The aim is to find, among 13 crystals of space group R-3m, one with a density of 3.738 g/cm³, within 0.200 g/cm³. Candidates are calculated one by one with PBEsol in VASP 6.6.1.

Each candidate's mean atomic mass is known in advance and listed below.

```
candidate   mean atomic mass (u)
Sc2AsSe                    60.95
LaMg2Ni9                   59.65
Co3Cu                      60.09
AlHgO2                     64.89
CsLuF4                     63.98
NaVSe2                     57.97
Mn2GaCdNi4                 65.85
SrHfSb2                   127.41
CeTiS2                     63.03
Al2Cu5Rh                   59.33
Si3Ge2                     45.90
Zn2PF                      45.18
Hf2SiO                    100.27
```

Within crystals of space group R-3m, earlier results indicate that the density is mostly higher where the mean atomic mass is higher. This guides which candidate comes next.

Candidate one is NaVSe2, at 4.741 g/cm³. Since the result lies above the target, Si3Ge2 comes next, with a lower mean atomic mass of 45.90 u. Its value is 3.625 g/cm³. This is the crystal the search was looking for.